### Locating a target band gap within crystals of space group Cm that contain phosphorus

Objective: identify which of 9 crystals of space group Cm that contain phosphorus has a band gap of 0.7 eV, within 0.1 eV. The band gap is calculated for one candidate at a time with revPBE+D3(BJ) in CP2K 2026.2. Values of formation energy for all candidates are available from earlier calculations and are given in the table.

```
candidate	formation energy (eV/atom)
GaInP2	-0.285
GaIn2Sb2P	-0.082
AlIn2AsP2	-0.260
GeSnAsP	-0.020
GaAlP2	-0.501
AlGa3In2P6	-0.343
Al6As2PN3	-0.683
Ga2AsP	-0.337
Ge2SnPbAs2P2	0.025
```

Earlier results for crystals of space group Cm that contain phosphorus show that those with a higher formation energy mostly have a smaller band gap. This guides the choice of candidates.

The first candidate is Ga2AsP. Its band gap is 1.1 eV. Above target. Selecting a higher formation energy: AlIn2AsP2, formation energy -0.260 eV/atom, result 1.0 eV. From a linear estimate, the target corresponds to a formation energy near -0.029 eV/atom. GeSnAsP, with -0.020 eV/atom, is the nearest remaining choice and gives 0.0 eV. Since the value falls short of the target, the search moves to a lower formation energy. GaIn2Sb2P, at -0.082 eV/atom, gives 0.0 eV. Outcome: no match. Expected range of formation energy, derived from the results so far and the search rule: -0.260 eV/atom to -0.082 eV/atom. Untried candidates within this range: none. Closest computed value: 1.0 eV, for AlIn2AsP2. Runs performed: four runs.